## Adjusting the shear strain between [100] and [010] to set the band gap of ScAlGa2N4 (Pm)

Using r2SCAN in VASP, we seek the shear strain between [100] and [010] for which the band gap of ScAlGa2N4 (Pm) comes to 3.02 eV, allowing a tolerance of 0.01 eV. Because the runs could be performed only at 0, +2.25, +4.5 and +6.75 %, the search for the wanted value is restricted to these settings.

The search opens with a run at +4.5 %, which gives 3.10 eV. Since the value is too high and one point gives no direction, we try 0 % next, which yields 3.21 eV.

A linear estimate from the last two runs points to about +7.8 %, so we run at +6.75 %, the closest available setting, and obtain 3.02 eV. The value is therefore acceptable, and the search concludes after three runs in total.